The question is at which pressure the density of GeO2 (rutile) reaches 5.96 g/cm³, within 0.02 g/cm³. We answer it with vdW-DF-cx calculations in SIESTA 5.4.2. In this protocol, the allowed settings are fixed to 0, 3, 6, 9 and 12 GPa. Intermediate settings cannot be run.

At 0 GPa, the first calculation gives 5.93 g/cm³.

Known from physics: pressure raises the density. With the current value too low, the search moves to 3 GPa and obtains 6.01 g/cm³. Between 0 GPa and 3 GPa there is no further setting to try. Their results bracket the target of 5.96 g/cm³, but neither lies within the tolerance, so the search stops here. We report 0 GPa as the closest, with 5.93 g/cm³, and note that a linear interpolation places the target at about 1.1 GPa.